The strain along [100] under uniaxial stress at which Pd2Pt (I4/mmm) reaches a target density

At which strain along [100] under uniaxial stress does the density of Pd2Pt (I4/mmm) come to 15.443 g/cm³? We accept results within 0.007 g/cm³. The calculations use EAM in LAMMPS. The runs are limited to -2, -1, 0, +1 and +2 %.

We start at 0 %. The result is 15.378 g/cm³. The value so far is too low. We know that stretching a crystal usually lowers its density. So the next run used -2 %. It gave 15.443 g/cm³. With -2 % we get 15.443 g/cm³, which meets the target. The search is finished after two runs.